**Selecting by formation energy from a set of crystals of space group C2/m**

We look for a crystal with a formation energy of -1.800 eV/atom, give or take 0.060 eV/atom, among 10 crystals of space group C2/m. The calculations use PBEsol in Quantum ESPRESSO and are done for one candidate at a time.

The table below lists the candidates with their mean atomic mass, which is already known.

| candidate | mean atomic mass (u) |
|---|---|
| TiNb2Al9 | 39.71 |
| InCu7O4 | 51.97 |
| Mg3CdF8 | 28.11 |
| Mg3Zn2Se5 | 59.85 |
| Bi4BrNO4 | 99.38 |
| TiTa2C3 | 74.30 |
| Cu5Pt | 85.47 |
| NbCuSe3 | 78.67 |
| Sr2CN2Cl2 | 40.88 |
| ZrHfCN | 73.93 |

Earlier calculations on crystals of space group C2/m show that the formation energy mostly increases with the mean atomic mass. This rule, which we apply only to crystals of space group C2/m, guides the choice.

We start with InCu7O4. The calculation gives -0.402 eV/atom. The result is above the target. The next candidate should have a lower mean atomic mass, so we take Mg3CdF8 (28.11 u) and obtain -3.176 eV/atom. Drawing a straight line through the last two points, we expect the target near a mean atomic mass of 39.95 u. The closest remaining candidate is TiNb2Al9, at 39.71 u, which yields -0.426 eV/atom. Let us take stock. The rule behind the search, applied to the results we have, says the wanted crystal should have a mean atomic mass from 28.11 u to 39.71 u. Checking the untried candidates shows that none has a value there. The search therefore finishes without a match, and the closest result is still TiNb2Al9's, at -0.426 eV/atom.